Question: which of 13 crystals that contain arsenic has a maximum zone-centre phonon frequency without LO shift of 297.27 cm⁻¹, within 20.00 cm⁻¹? The maximum zone-centre phonon frequency without LO shift is calculated for one candidate at a time with PET-OMat-S in UPET 0.3.1.

The mean atomic mass of every candidate is already known and is listed below.

| candidate | mean atomic mass (u) |
|---|---|
| Al3Ga2As4N (I-4m2) | 53.41 |
| Co2NiPdAs2 (P-62m) | 72.14 |
| Mn2AlAs3 (P-6m2) | 60.27 |
| AlGaIn2AsP3 (Cm) | 61.77 |
| Al8Sb3As5 (Cm) | 59.73 |
| Al2Ga2As3P (Pm) | 56.14 |
| Li3Cu3AsP (P3m1) | 39.67 |
| AlInAs2 (P-4m2) | 72.91 |
| CaIr2As2 (I4/mmm) | 114.87 |
| Al5As3P2 (I-4m2) | 42.16 |
| GaSbAsN (Pm) | 70.10 |
| Al2GaAs2N (P3m1) | 47.92 |
| In3As2P (I-4m2) | 87.55 |

For crystals that contain arsenic, earlier results link a higher mean atomic mass to a lower maximum zone-centre phonon frequency without LO shift in most cases. The choice of candidates follows that trend.

A first calculation for GaSbAsN returns 703.46 cm⁻¹.

With the result too high, the search moves to CaIr2As2, whose mean atomic mass is 114.87 u, a higher value. It yields 250.75 cm⁻¹.

The value is below target. A lower mean atomic mass should help, so In3As2P (mean atomic mass 87.55 u) was run next and gives 285.66 cm⁻¹.

Target of 297.27 cm⁻¹ met. This crystal is the one the search was after.